Search among crystals that contain beryllium for a given mean nearest-neighbour distance

Goal: a mean nearest-neighbour distance of 2.45 Å, within 0.03 Å, among 11 crystals that contain beryllium. One candidate per run, calculated with PET-OMat-S in UPET. Each candidate is listed with its known mean atomic mass:

| candidate | mean atomic mass (u) |
|---|---|
| ZnBe2Al2Cu (Pm) | 33 |
| NaBeAs (P6_3/mmc) | 36 |
| Mg3BeO4 (I-42m) | 18 |
| Be2Cd3TeS4 (I-4m2) | 61 |
| Ta3BeGa (Cmmm) | 124 |
| ZnBeGe2N4 (I-4) | 34 |
| BeNi (CsCl type) | 34 |
| CaBe3O4 (I-42m) | 16 |
| MnBe3Au3Hg (R3) | 109 |
| BeAg2SnS4 (I-4) | 59 |
| Be5Al4Fe2 (C2/m) | 24 |

Earlier results for crystals that contain beryllium indicate that those with a higher mean atomic mass mostly have a larger mean nearest-neighbour distance, and the search uses this. Be2Cd3TeS4 comes first and gives 2.37 Å. The result lies below the target, so the search moves to a higher mean atomic mass. MnBe3Au3Hg, at 109 u, gives 2.46 Å. This is the crystal being looked for. The search ends after two runs.